We look for the strain along [111] under uniaxial stress at which ZnSe (zinc blende) has a mean nearest-neighbour distance of 2.4311 Å, within 0.0010 Å. All runs use PBEsol in VASP 6.6.1. Runs are possible only at -2, -1, 0, +1 and +2 %.

The first run, at 0 %, gives 2.4413 Å. So far the result is too high, and stretching a crystal usually moves its atoms apart. The search therefore moves to -1 %, giving 2.4316 Å. That lies within tolerance of the target of 2.4311 Å. The search ends after two runs.